Which of 13 crystals that contain titanium has an effective hole mass of 0.57 mₑ, within 0.03 mₑ? We calculate the effective hole mass with r2SCAN+D3(BJ) in VASP, one candidate at a time. Here is the minimum direct gap for each candidate, as found in earlier calculations.

| candidate | structure | minimum direct gap (eV) |
|---|---|---|
| Hf4TiSe10 | C2/m | 0.3 |
| TiSn3Se4S4 | P-3m1 | 0.6 |
| ZrHf2TiS8 | P2/m | 0.9 |
| TiPt2Se4S2 | Cm | 0.8 |
| Hf2TiSe3S3 | Cm | 0.6 |
| ZrHfTi2S8 | P2/m | 0.6 |
| ZrHfTiS6 | R3 | 1.3 |
| HfTiS4 | C2/c | 0.9 |
| TiSnSeS3 | P3m1 | 0.4 |
| TiPBr | P3m1 | 1.5 |
| Ti2Sn3Se5S5 | Cm | 0.8 |
| Hf4TiSnS12 | P-1 | 0.7 |
| TiPtS4 | P2/m | 0.8 |

Among crystals that contain titanium, earlier results show that the effective hole mass is mostly larger when the minimum direct gap is larger. This guides our choice of candidate.

Our first calculation is for TiPt2Se4S2, with a result of 0.83 mₑ.

We are above the target, so we go to TiSnSeS3, whose minimum direct gap of 0.4 eV is smaller. This gives 0.50 mₑ.

Too low. The next candidate should have a larger minimum direct gap, so we take TiSn3Se4S4, at 0.6 eV, and get 0.55 mₑ.

We are now close enough to the target of 0.57 mₑ, and this crystal is the one we wanted.